Using UPET 0.3.1 with PET-OMat-S, we searched for the biaxial strain in the (001) plane that brought the mean nearest-neighbour distance of CaPd2P2 (I4/mmm) to 2.506 Å, within a tolerance of 0.001 Å. Only the settings 0, +1, +2 and +3 % were available for the calculations.

The starting point was 0 %, with a result of 2.497 Å.

The result was too low, so the next setting was taken on the side indicated by the relation that stretching a crystal usually moves its atoms apart. +1 % was then calculated, giving 2.506 Å.

This value fell within the tolerance, so the search was concluded after two runs.